Which thickness of a film with (010) faces gives MgSiN2 (Pna2_1) a band gap of 4.679 eV? The tolerance is 0.020 eV. Runs with PBE0@PBE in GPAW 26.7.0 settle this. The crystal structures had been relaxed beforehand with PBEsol. Each run must use one of the settings 6.5, 9.7, 12.9 and 16.2 Å.

At 9.7 Å the result is 4.958 eV. The result is too high. A second point is needed to find the direction. At 12.9 Å the value is 5.030 eV. The step led away from the target. The next run is at 6.5 Å. It gives 4.678 eV. The result matches the target of 4.679 eV within the tolerance. The search stops after three runs.